### Finding the share of Se replaced by S that gives Tl3AsSe3 (R3m) the right mean nearest-neighbour distance

The aim here is to find the share of Se replaced by S at which the mean nearest-neighbour distance of Tl3AsSe3 (R3m) reaches 2.6245 Å, within 0.0060 Å. Calculations with PBE in CP2K provide the answer. Because runs can only be performed at 0, 33.3, 66.7 and 100 %, the question comes down to choosing among these settings.

A first calculation at 33.3 % yields 2.6675 Å. Too high, then. With just one result there is no telling which way to turn, so the search tries 66.7 % next and obtains 2.6432 Å. A linear estimate from the last two runs points to roughly 92 %, so the next run uses the nearest available setting, 100 %, and yields 2.6277 Å. With that, the target of 2.6245 Å is met within the tolerance, and three runs turned out to be enough.